Using PBEsol in VASP, we calculate the Grüneisen parameter of 10 crystals of space group Cmcm that contain silicon, one at a time, until we find one at 1.898 within 0.030. Earlier calculations give us a starting point: the bulk modulus of each candidate, shown in the table below.

```
candidate  bulk modulus (GPa)
ZrSi2                   135.4
HfSi2                   141.6
YSi                      95.7
TiSi2                   141.0
SrSi                     47.2
HfSi                    163.0
TiSi                    154.9
Si                       81.6
BaSi                     36.2
NbSi                    197.9
```

Earlier results show that, for crystals of space group Cmcm that contain silicon, the Grüneisen parameter is mostly larger where the bulk modulus is higher. This is the rule we use to pick candidates. We begin with ZrSi2, which gives 1.446. Too low. The next candidate should have a higher bulk modulus, so we pick HfSi, with 163.0 GPa, and get 1.607. The value lies below the target, so we turn to NbSi, whose bulk modulus of 197.9 GPa is higher. It comes out at 1.890. This is the crystal we were looking for.